# Biaxial strain in the (001) plane needed for TiNbAl2Ru4 (P4/mmm) to reach a target strain normal to the plane

At which biaxial strain in the (001) plane does the strain normal to the plane of TiNbAl2Ru4 (P4/mmm) come to 0.7 %, within 0.1 %? PET-OMAD-S calculations in UPET were used to find out. The available runs covered -2, -1, +1 and +2 %, and nothing in between or beyond.

The starting point was +2 %. The result was -1.3 %. It was known that a crystal that is stretched in a plane usually gets thinner across it. As the current value was too low, the search moved to -1 %, which gave 0.7 %. This was within the tolerance, and the search ended after two runs.